For GaAgO2 (R-3m), the share of Ga replaced by Al is varied until the band gap equals 1.236 eV within 0.040 eV. Each run uses WC in SIESTA 5.4.2. For this search, runs are limited to 0, 25, 50, 75 and 100 %.

The search starts at 25 %, which gives 0.813 eV. The value is too low. With a single run the direction is unknown, so a second run follows at 0 %, giving 0.583 eV.

The last two runs define a straight line that meets the target at about 71 %. At 75 %, the nearest setting available, the result is 1.237 eV. The result matches 1.236 eV within the tolerance. The search ends here.